Which of 14 crystals that contain copper had a bulk modulus of 138.04 GPa, within 4.00 GPa? To find out, we calculated the bulk modulus of one candidate at a time, using PBEsol in Quantum ESPRESSO. We began by looking up the volume per atom of each candidate, which earlier calculations had already provided. These values are collected here.

```json
[
  {"candidate": "Cu4ICl3 (P-43m)", "volume per atom (Å³)": 20.233},
  {"candidate": "CuGeP2 (I-42d)", "volume per atom (Å³)": 18.317},
  {"candidate": "Al2Cu (Cmcm)", "volume per atom (Å³)": 14.199},
  {"candidate": "ZrZnCu2 (Heusler)", "volume per atom (Å³)": 14.266},
  {"candidate": "Y4CuIr3 (Im-3m)", "volume per atom (Å³)": 19.484},
  {"candidate": "LaCu5 (P6/mmm)", "volume per atom (Å³)": 15.082},
  {"candidate": "CuH (rock salt)", "volume per atom (Å³)": 7.001},
  {"candidate": "CuRu2 (CdI2 type)", "volume per atom (Å³)": 12.955},
  {"candidate": "GaCuO2 (P6_3/mmc)", "volume per atom (Å³)": 10.918},
  {"candidate": "AlCu2Ru (F-43m)", "volume per atom (Å³)": 12.408},
  {"candidate": "Cu6AuPd (Fm-3m)", "volume per atom (Å³)": 12.452},
  {"candidate": "CoCu (P4/nmm)", "volume per atom (Å³)": 10.829},
  {"candidate": "Cu3N (ReO3 type)", "volume per atom (Å³)": 13.341},
  {"candidate": "BeCu (CsCl type)", "volume per atom (Å³)": 9.432}
]
```

We used a trend seen in earlier results for crystals that contain copper: those with a larger volume per atom mostly had a lower bulk modulus. This guided which candidate we picked. The first candidate was Cu4ICl3, and its bulk modulus came out as 58.51 GPa. We were below the target. Following the rule of thumb, we tried Al2Cu, whose volume per atom of 14.199 Å³ is smaller. The result was 107.87 GPa. A straight line through the last two results put the target at a volume per atom of about 10.511 Å³. Of the candidates left, CoCu came nearest (10.829 Å³), and it gave 196.93 GPa. Using a linear estimate from the last two results, we expected the target at a volume per atom of about 13.057 Å³. Among the remaining candidates, CuRu2 was nearest, at 12.955 Å³. It gave 255.75 GPa. With CuRu2 the value went the wrong way, even though the rule of thumb said otherwise. The volume per atom was clearly not the only factor. We kept searching. We were above the target. Following the rule of thumb, we tried Cu3N, whose volume per atom of 13.341 Å³ is larger. The result was 135.73 GPa. Since this matched the target of 138.04 GPa closely enough, we had found the crystal we wanted.